Which biaxial strain in the (001) plane gives AlCo (CsCl type) the c-axis product of resistivity and mean free path I want

Goal: a c-axis product of resistivity and mean free path of 21.8 ×10⁻¹⁶ Ω m² for AlCo (CsCl type), within 0.4 ×10⁻¹⁶ Ω m², by adjusting the biaxial strain in the (001) plane. Calculations: r2SCAN, the unnamed code. The only settings available for runs are -1.6, -0.8, +0.8 and +1.6 %.

First run: +0.8 %, result 21.2 ×10⁻¹⁶ Ω m². The result is too low. I made a second run at +1.6 % to find the direction, and it gives 22.1 ×10⁻¹⁶ Ω m². That is close enough to 21.8 ×10⁻¹⁶ Ω m², so I ended the search here. If I interpolate between runs, the setting for exactly 21.8 ×10⁻¹⁶ Ω m² is about +1.333 %.